I sought the strain along [111] under uniaxial stress at which the uniaxial stress of ZnS (zinc blende) comes to −1.751 GPa with a tolerance of 0.200 GPa, running PBE+D3 calculations in SIESTA 5.4.2 at several settings. The available data are limited to the settings -1.5, -0.75, +0.75 and +1.5 %.

The run at +1.5 %, with which I began, gives 1.894 GPa. The value so far is too high. Since more stretching needs more tensile stress, I move to +0.75 %, which gives 1.011 GPa. Drawing a straight line through the two most recent points, I expect the target at about −1.60 %. The nearest setting I can use is −1.5 %, giving −1.617 GPa. The result falls within the tolerance, and three runs were enough to reach it.